### Reaching a wanted lattice parameter c in TaVSe5 (I4mm) by adjusting the pressure

We now ask at which pressure the lattice parameter c of TaVSe5 (I4mm) reaches 11.4172 Å, to within 0.0200 Å, and we answer this with calculations using MACE-MPA-0 in MACE 0.3.16. The only settings at which we can run the calculation are 0, 0.5, 1 and 2 GPa.

The first run, at 1 GPa, gives 11.6104 Å. We know that pressure usually shortens the lattice parameters. With the current value too high, this points us toward 2 GPa, and the run there gives 11.4149 Å.

This meets the target of 11.4172 Å within the tolerance, which brings the search to an end. By interpolation between the runs, we can place the exact value of 11.4172 Å at roughly 1.988 GPa.